**Screening crystals that contain beryllium by band gap**

We search 8 crystals that contain beryllium for a band gap of 1.957 eV, within 0.200 eV. Candidates are calculated one by one with WC in Quantum ESPRESSO 7.5. Before these calculations, each structure was relaxed with r2SCAN.

As a guide, here is the known mean atomic mass of every candidate.

<table>
<tr><th>candidate</th><th>structure</th><th>mean atomic mass (u)</th></tr>
<tr><td>BeCd2SeS2</td><td>P3m1</td><td>63</td></tr>
<tr><td>BePb2SeS2</td><td>P3m1</td><td>94</td></tr>
<tr><td>Zn2BeSeS2</td><td>P3m1</td><td>47</td></tr>
<tr><td>BeGeAs2</td><td>I-42d</td><td>58</td></tr>
<tr><td>KBe2BCl2O3</td><td>R32</td><td>21</td></tr>
<tr><td>BeCdGe2As4</td><td>I-4</td><td>71</td></tr>
<tr><td>BeAg2GeS4</td><td>I-4</td><td>53</td></tr>
<tr><td>KBe2BO3F2</td><td>R32</td><td>17</td></tr>
</table>

For crystals that contain beryllium, earlier results show that a higher mean atomic mass mostly goes with a smaller band gap. This guides the choice. The first calculation, for BeGeAs2, gives a band gap of 0.594 eV. The result falls short of the target, so a lower mean atomic mass is needed. Zn2BeSeS2 has 47 u and gives 1.820 eV. The target was 1.957 eV, and this crystal meets it. We stop after two runs.